Out of 12 films with (0001) faces, the goal is one with a work function of 4.187 eV, within 0.040 eV. Candidates are calculated one after another with PBEsol in the unnamed plane-wave code. The mean nearest-neighbour distance of every candidate is available from previous calculations, listed below.

| candidate | crystal structure | film | mean nearest-neighbour distance (Å) |
|---|---|---|---|
| Ti(0001) | P6/mmm | 6.5 Å | 2.6307 |
| Nb3S4(0001) | P6_3/m | 8.4 Å | 2.4111 |
| TaGe2(0001) | P6_222 | 13.5 Å | 2.6105 |
| Th2Cd3Hg3(0001) | – | 10 Å, Hg at the surface | 3.0205 |
| Ti3Ga(0001) | P6_3/mmc | 16.1 Å | 2.7485 |
| Lu3Hf2(0001) | – | 13 Å, Hf at the surface | 3.1576 |
| Al4CoIr2(0001) | R-3m | 6.6 Å | 2.4709 |
| Fe6SiSn(0001) | – | 8 Å, Si at the surface | 2.4621 |
| Mn3Fe3Sn2(0001) | – | 8 Å, Fe at the surface | 2.4881 |
| Hf5In4Sn6(0001) | – | 13 Å, In at the surface | 2.9411 |
| Cu3Sn(0001) | P6_3/mmc | 8.5 Å | 2.5966 |
| WSiGe(0001) | P3_212 | 6.7 Å | 2.5281 |

Looking at earlier results for films with (0001) faces, the ones with a larger mean nearest-neighbour distance mostly show a smaller work function, so the mean nearest-neighbour distance serves as a guide in the choice. I started with Cu3Sn(0001), which gives 4.539 eV. We are above the target, so I chose Hf5In4Sn6(0001), which has a larger mean nearest-neighbour distance (2.9411 Å). The calculation gives 3.902 eV. A straight line through the last two results puts the target at a mean nearest-neighbour distance of about 2.7870 Å. Of the remaining candidates, Ti3Ga(0001) comes nearest (2.7485 Å), and it gives 4.181 eV. So this crystal is the one, found after three runs.